This search varies the biaxial strain in the (0001) plane for Ga3InO6 (R3). The target in-plane stress is 4.23 GPa, within 0.80 GPa. Each run is a calculation with PET-OMAD-S in UPET 0.3.1. Calculations can be done at -2, -1, +1 and +2 % and at no other setting.

The first run, at -1 %, gives -4.09 GPa. The value is too low. We know that more stretching needs more tensile stress. So we move to +1 %. The result is 3.98 GPa. This is close enough. The search stops.